### Tuning the density of Fe2NiPt (Pmmm) by strain along [010] under uniaxial stress

The question here is which strain along [010] under uniaxial stress gives Fe2NiPt (Pmmm) a density of 12.343 g/cm³, within 0.008 g/cm³. We calculate the density with PBEsol, using GPAW. The calculations are possible at -1.2, 0, +1.2 and +2.4 % and at no other setting.

At 0 %, our first run yields 12.390 g/cm³. So far the result is too high. We know that stretching a crystal usually lowers its density. This points to +2.4 %, which yields 12.285 g/cm³. We fit a straight line to the last two runs and find the target at roughly +1.1 %. Running at +1.2 %, the nearest available setting, gives 12.340 g/cm³. The search stops here, with three runs in total, because this value matches 12.343 g/cm³ closely enough.